Screening crystals that contain aluminium by minimum direct gap

Among 13 crystals that contain aluminium, the search looks for a minimum direct gap of 3.3 eV, within 0.2 eV. Each candidate receives its own calculation with PBE+D3 in CP2K. The geometries rest on a prior relaxation with PBE, a different method from the one used for the values. Below, the table shows the mean atomic mass of each candidate, available beforehand.

| candidate | mean atomic mass (u) |
|---|---|
| Al6GaAs6P (Imm2) | 51 |
| LuAl3O6 (R3) | 35 |
| Al3Ga4P7 (R3m) | 41 |
| Al2GaIn3N6 (Cm) | 46 |
| AlGa3In2N6 (P3m1) | 46 |
| Sr2AlSbO6 (Fm-3m) | 42 |
| AlInO3 (R3c) | 38 |
| AlGaIn2O6 (Cm) | 42 |
| Rb6AlGaO6 (Cm) | 50 |
| Al6GaAs6N (Imm2) | 50 |
| Al2GaP3 (Cm) | 36 |
| Al2O3 (R-3c) | 20 |
| GaAl3N4 (P3m1) | 26 |

Among crystals that contain aluminium, a higher mean atomic mass mostly goes with a smaller minimum direct gap, according to earlier results. The search uses this to choose candidates.

1. The first candidate is Al6GaAs6N. Its minimum direct gap is 1.0 eV.
2. The value is too low, so Al2GaP3, with a lower mean atomic mass of 36 u, comes next and gives 1.8 eV.
3. The result falls short of the target. The search moves to a lower mean atomic mass and takes GaAl3N4 (26 u), which gives 3.3 eV.

The search ends here, after three runs, with this crystal as the answer.